Which of 11 films with (001) faces has an electron affinity of 0.55 eV, within 0.10 eV? We calculate the electron affinity one candidate at a time with r2SCAN in GPAW 26.7.0. Structures were relaxed beforehand with PBE.

Earlier calculations give the band gap of each candidate:

| candidate | crystal structure | film | band gap (eV) |
|---|---|---|---|
| GeSn(001) | Pmma | 6.3 Å, H-capped | 0.83 |
| CsGaS2(001) | C2/c | 16.6 Å | 3.10 |
| Mg3Si3Se2O7(001) | – | 7 Å, Se at the surface | 1.46 |
| AgBr(001) | rock salt | 5.8 Å | 1.81 |
| KF(001) | rock salt | 10.8 Å | 5.94 |
| CaMgS2(001) | – | 10 Å, Ca at the surface | 3.10 |
| TiO2(001) | P4_2/mnm | 5.9 Å | 3.10 |
| HfCdO3(001) | C2/m | 14.1 Å | 3.08 |
| Hg(001) | – | 8 Å, Hg at the surface | 1.49 |
| MgS(001) | – | 10 Å, Mg at the surface | 3.59 |
| BiS2(001) | C2/m | 22.0 Å | 1.43 |

Earlier results for films with (001) faces show that a larger band gap mostly goes with a smaller electron affinity, which guides the choice.

The calculation begins with TiO2(001) and yields 4.11 eV. Since the value lies above the target, we turn to KF(001), whose band gap is larger at 5.94 eV. It gives 0.40 eV. The result falls short of the target. Next is MgS(001), with a smaller band gap of 3.59 eV, which yields 2.27 eV. No untried candidate has a band gap between 3.59 eV and 5.94 eV, the interval implied by the results so far and by the rule guiding the search. The search therefore ends without a match. The closest result is 0.40 eV, for KF(001).